Finding the share of Ca replaced by Ba that gives CaS (rock salt) a chosen Young's modulus

The share of Ca replaced by Ba is varied until the Young's modulus of CaS (rock salt), calculated with PET-OMAD-S in UPET, lies within 2.0 GPa of 99.0 GPa. Calculations are available only at 0, 25, 50 and 100 %.

Starting at 50 %, the value is 75.5 GPa. The result lies below the target, and one run cannot tell which way to move. Trying 100 % gives 60.7 GPa. The step moved away from the target. Going to the other side, at 0 %, gives 99.1 GPa. That lies close enough to the target of 99.0 GPa, and the search stops here. Interpolating between the runs gives about 0.2 % for exactly 99.0 GPa.